Following the band gap of Sr2TiSnO6 (Pmm2) as the pressure changes, up to the target value

The question here is at which pressure the band gap of Sr2TiSnO6 (Pmm2) reaches 2.231 eV, within 0.010 eV, and we answer it with PW91 calculations in SIESTA. The crystal structures were relaxed beforehand with PBEsol, and these calculations start from those structures. Keep in mind, though, that runs are possible at 0, 2.5, 5 and 7.5 GPa and nowhere in between.

First we try 0 GPa. That gives 2.320 eV. The first run lay at the limit of the available settings, and its value is too high. Of the settings left, 2.5 GPa is taken next. The result is 2.253 eV. That moved the right way but not far enough, so we go further, to 5 GPa, and get 2.205 eV. The target of 2.231 eV lies between the results for the neighbouring settings 2.5 GPa and 5 GPa, and since there is nothing available between them and neither result is within the tolerance, no setting meets the target. The closest is 2.5 GPa, with 2.253 eV. A straight line between the two would hit the target at about 3.6 GPa.